The aim is to find, among 12 crystals that contain boron, one with an estimated Vickers hardness of 25.4 GPa to within 2.0 GPa. Each candidate is calculated in turn with LDA in CP2K.

Earlier calculations already provide the formation energy for every candidate, listed here.

| candidate | structure | formation energy (eV/atom) |
|---|---|---|
| AlB2AsP2 | I-4m2 | −0.2035 |
| BP | zinc blende | −0.4772 |
| BN | zinc blende | −1.6440 |
| BAs | zinc blende | −0.0429 |
| GaB2SbAs2 | P3m1 | 0.1311 |
| GaBSbP | P3m1 | −0.0322 |
| GaBP2 | P-4m2 | −0.2286 |
| B4P3N | P-43m | −0.4226 |
| BN | wurtzite | −1.6243 |
| Al2BAs2P | I-4m2 | −0.2289 |
| B3SbAs2 | I-4m2 | 0.1494 |
| InBSb2 | P-4m2 | 0.3863 |

In earlier results for crystals that contain boron, the formation energy and the estimated Vickers hardness mostly moved in opposite directions, with a higher formation energy matching a lower estimated Vickers hardness. This informs which candidate comes next.

The first result, for Al2BAs2P, is 8.8 GPa. The result falls short of the target. We move to a lower formation energy and take BP (−0.4772 eV/atom), which yields 26.0 GPa. With this, the crystal that was looked for is found.